### Finding the biaxial strain in the (001) plane that gives V3B2 (P4/mbm) a set strain normal to the plane

The biaxial strain in the (001) plane is sought at which the strain normal to the plane of V3B2 (P4/mbm) comes to 0.5 % (tolerance 0.1 %). Method: PBEsol in VASP. The available settings are -1.6, -0.8, +0.8 and +1.6 %, and no others.

The run at −1.6 % comes out at 1.0 %. Because a crystal that is stretched in a plane usually gets thinner across it, a value that is too high calls for −0.8 %. Result: 0.5 %. This matches 0.5 % within the tolerance. The search ends after two runs.